## Share of Si replaced by Sn as a control parameter for the lattice parameter a of SiGe (zinc blende)

Calculations with PET-OMAD-S in UPET 0.3.1 are used to find the share of Si replaced by Sn at which the lattice parameter a of SiGe (zinc blende) is 5.74 Å, within 0.03 Å. Runs can be performed at 0, 25, 50, 75 and 100 % and at no other settings.

At 25 %, the first calculation yields 5.68 Å. The first result lies below the target, but the direction in which to proceed cannot be inferred from one run. At 75 %, the value is 5.96 Å. The target is enclosed by the runs at 25 % and 75 %. A run at 50 %, which lies between them, gives 5.82 Å. Neither 25 % nor 50 % gives a result within the tolerance, although they are neighbouring settings and the target, 5.74 Å, lies between their results. The closest result is 5.68 Å, for 25 %. A linear estimate places the target at about 36 %.